**Searching crystals of space group I-4m2 for a target band gap**

We calculate the band gap of 12 crystals of space group I-4m2 with HSE06 in VASP 6.6.1, one candidate at a time, until one comes within 0.20 eV of 3.01 eV.

The table below lists the volume per atom of each candidate, taken from earlier calculations.

```
candidate   volume per atom (Å³)
Al2InAs3                    24.6
Ti2SiGeO8                   10.0
KLiHgTe2                    31.5
Hf2SiGeO8                   11.1
Al4GaAs3P2                  21.8
In3As2P                     27.5
Ga3As2P                     22.0
KLiCdTe2                    31.7
Mg4CdSe3S2                  25.3
ZrHfSiGeO8                  11.2
Zr2SiGeO8                   11.3
Be4CdSe3S2                  17.8
```

In earlier results for crystals of space group I-4m2, the band gap was mostly smaller where the volume per atom was larger. We use that to pick the next candidate.

Our first calculation is for ZrHfSiGeO8, with a result of 6.72 eV. Above target. Going to a larger volume per atom, we calculate Al2InAs3 (24.6 Å³) and get 1.88 eV. A straight line through the last two results puts the target at a volume per atom of about 21.5 Å³. Of the candidates left, Al4GaAs3P2 comes nearest with 21.8 Å³, and it gives 2.17 eV. A linear estimate from the last two results points to a volume per atom of roughly 13.7 Å³. We take Zr2SiGeO8, at 11.3 Å³ the nearest one left, and obtain 6.53 eV. Going by a straight line through the last two points, the target should sit at a volume per atom of about 19.8 Å³. The best match still available is Be4CdSe3S2, with 17.8 Å³. Its result is 3.04 eV. Since the value is within the tolerance, this is the crystal the search was meant to find.